The question here is simple: which biaxial strain in the (100) plane gives Ge4Sn4Te7Se (Cm) a band gap of 0.21 eV, to within 0.01 eV? We answer it step by step with r2SCAN calculations in GPAW. Only the following settings are available for the runs: -2.25, -1.5, -0.75 and 0 %.

Our first calculation is at 0 %. The result is 0.44 eV. Our first run sat at one end of the range of settings, and the value it gave was too high. The only way forward is towards the other end, so we try -0.75 % next and obtain 0.38 eV. The last two runs define a straight line, which crosses the target near -2.88 %. The closest setting on offer is -2.25 %. It gives 0.21 eV. The result is close enough to the target value of 0.21 eV, so no further runs are needed.

The runs discussed above are collected in the table below, in the order in which they were carried out.

| strain (%) | band gap (eV) |
|---|---|
| 0 | 0.44 |
| -0.75 | 0.38 |
| -2.25 | 0.21 |